# Search over strain along [001] under uniaxial stress for a given uniaxial stress in Ga4Sb3As (P-43m)

At which strain along [001] under uniaxial stress does the uniaxial stress of Ga4Sb3As (P-43m) reach 0.7 GPa, within 0.1 GPa? This is answered with LDA calculations in CP2K. Calculations can be carried out only at the following settings: -2, -1, +1 and +2 %.

The first run, at +2 %, gives 1.4 GPa. Physically, more stretching needs more tensile stress. The value so far being too high, the next run uses −1 % and produces −0.6 GPa. Drawing a straight line through the last two results points to about +0.9 %. At +1 %, the nearest setting available, the result is 0.7 GPa. That result lies within the tolerance, so the search stops here after three runs.